**Pressure as a handle on the lattice parameter c of BaSrTi2O6 (Amm2)**

For BaSrTi2O6 (Amm2), the task is to tune the pressure until the lattice parameter c is 5.530 Å to within 0.005 Å. The calculations were done with PBEsol in VASP 6.6.1. Runs are limited to 0, 2, 4, 6 and 8 GPa, and no other settings are available.

The first run, at 6 GPa, gives 5.508 Å. The current value is too low, and pressure usually shortens the lattice parameters. That makes 4 GPa the sensible next step. It gave 5.531 Å. This one is inside the tolerance, which ends the search.